## Sn2OF2 (C2/m): finding the strain along [001] under uniaxial stress that gives a wanted volume per atom

The aim here is to find the strain along [001] under uniaxial stress at which Sn2OF2 (C2/m) has a volume per atom of 18.595 Å³, to within 0.004 Å³. The runs were done with rev-vdW-DF2 in VASP. Bear in mind that we can only look at -2.25, -1.5, -0.75 and 0 %, since those are the settings for which runs can be done here.

The first run, at -0.75 %, gives 18.640 Å³.

The value so far is too high. Since stretching a crystal usually gives it more volume, the next setting to try is -2.25 %, which gives 18.593 Å³. The search is finished: the result lies within the tolerance, reached in two runs.